This search aimed to find, among 11 crystals of space group R3m, one whose band gap came within 0.06 eV of 1.07 eV. Each candidate was calculated in turn with r2SCAN+D4 using VASP.

Values of the volume per atom for all candidates came from earlier calculations and are shown below.

```
candidate,volume per atom (Å³)
GaS,21.7
Zn2Cd2Te3Se,29.9
InBiS3,24.4
Be4CdSe2S3,17.4
InSe,29.8
InBiSe3,27.4
InBiTe3,33.5
ZnCdSeS,23.8
Ga2SeS,23.1
AlGa4Sb3N2,20.9
ZnCdSe2,25.4
```

In selecting candidates, I relied on the trend found earlier for crystals of space group R3m: those with a larger volume per atom mostly showed a smaller band gap. Starting with GaS, the band gap was found to be 1.97 eV. To bring the value down, the search moved to a larger volume per atom: InBiSe3, with 27.4 Å³, gave 1.07 eV. This was the crystal that had been sought, and the search ended there.